Selection by density within a set of crystals of space group Cmcm

To determine which of 9 crystals of space group Cmcm has a density of 3.878 g/cm³ (tolerance 0.100 g/cm³), successive SevenNet-l3i5 calculations were performed in SevenNet, one candidate at a time.

The mean atomic mass of every candidate is known in advance and is given in the following table.

```
candidate  mean atomic mass (u)
CdAl2O4                      33
CaIrO3                       56
WMoO6                        47
YAlGe                        63
MgZr2O5                      36
CaTiO3                       27
MgGe2O5                      31
MgTi2O5                      25
MgHf2O5                      58
```

In previous work on crystals of space group Cmcm, crystals with a higher mean atomic mass were found for the most part to have a higher density. This observation informed the order in which candidates were examined. The initial candidate was WMoO6, whose density came out at 5.341 g/cm³. With the result above the target, the search moved to CdAl2O4, whose mean atomic mass is lower at 33 u, and obtained 5.558 g/cm³. The calculation for CdAl2O4 moved the result in the wrong direction, showing that other factors besides the mean atomic mass play a part. The search went on. To lower the value, a candidate with a lower mean atomic mass was selected. MgTi2O5, with 25 u, gave 3.552 g/cm³. A linear estimate based on the two latest results puts the target near a mean atomic mass of 26 u. The nearest remaining candidate is CaTiO3, with 27 u, which yielded 3.927 g/cm³. This crystal thus satisfies the target of 3.878 g/cm³ and concludes the search.